For ZnS (zinc blende), the aim is a change in volume per atom of −5.75 %, within 0.30 %, and the quantity to be varied is the pressure. The calculations were carried out at the PET-OMAD-S level in UPET. Calculations are, however, available only at 2.5, 5, 7.5 and 10 GPa, so the answer must be drawn from these settings alone.

The first run, at 10 GPa, gives −9.87 %.

5 GPa is taken next, because the first run, made at the outermost setting, returned a value that was too low and so left only one direction open. The value at 5 GPa is −5.63 %.

The result lies within the tolerance, so no further runs are needed.

The runs, interpolated, suggest that −5.75 % itself corresponds to approximately 5.14 GPa.